This search runs through 11 crystals that contain oxygen one by one. It stops at a maximum zone-centre phonon frequency without LO shift of 800.5 cm⁻¹, within 10.0 cm⁻¹. All calculations use PET-OMat-S in UPET 0.3.1.

The table lists the mean nearest-neighbour distance for each candidate. The values come from earlier calculations.

```
candidate          structure  mean nearest-neighbour distance (Å)
Li2TaPO6                  R3                               1.8042
AgNbO3      cubic perovskite                               2.1780
VSn3O8                    P2                               2.0083
Sr2TiMnO6             P4/mmm                               2.1017
AlBiO3              P6_3/mmc                               1.9821
MgCoO2                Pmc2_1                               1.9908
TiRu2BiO6                 R3                               2.0367
Ag6MoSiO8                 R3                               1.8932
WGeO4                 P4/mmm                               2.1381
La2NiGeO6             P4/mmm                               2.0537
Ca2Hf2S3O3              Fmm2                               2.2617
```

For crystals that contain oxygen, mean nearest-neighbour distance and maximum zone-centre phonon frequency without LO shift tend to move in opposite directions. Earlier results show a larger mean nearest-neighbour distance mostly paired with a lower maximum zone-centre phonon frequency without LO shift. This steers the choice.

First up: La2NiGeO6, with a calculated maximum zone-centre phonon frequency without LO shift of 689.0 cm⁻¹.

Too low. AlBiO3, with a smaller mean nearest-neighbour distance of 1.9821 Å, comes next. It yields 802.1 cm⁻¹.

This crystal meets the target of 800.5 cm⁻¹. The search stops.